This section searches for the biaxial strain in the (001) plane that gives SiGe (Pmna) a band gap of 0.36 eV, with a tolerance of 0.03 eV. All runs use r2SCAN, as implemented in VASP. The available settings are limited to -3, -2, -1 and 0 %.

The first run, at 0 %, gives 0.65 eV.

The value from the first run, at the end of the range, is too high. The search therefore continues on the one remaining side with -1 %, which yields 0.56 eV.

A straight line through the two latest runs meets the target at roughly -3.2 %. The next run is therefore at -3 %, the nearest available setting, giving 0.30 eV.

The runs at -3 % and -1 % lie on either side of the target. At -2 %, between them, the value is 0.43 eV.

Since 0.36 eV falls between the results for the neighbouring settings -3 % and -2 %, and neither result is within the tolerance, no setting is accepted. The closest is -3 %, with 0.30 eV. A straight line through both results meets the target at about -2.5 %.